**Biaxial strain in the (0001) plane and the band gap of SrHfCO (R3m)**

This section asks one question. What biaxial strain in the (0001) plane gives SrHfCO (R3m) a band gap of 0.55 eV, within 0.01 eV? Runs with PBEsol in CP2K 2026.2 settle it. The available settings are -2.4, -1.6, -0.8 and 0 %. No others can be used.

At 0 %, the first run yields 0.74 eV. The search started from an extreme setting. That run gave a value that was too high. All remaining settings therefore lie on one side. The next choice was -1.6 %, which gave 0.55 eV. This is within the tolerance, and the search ends.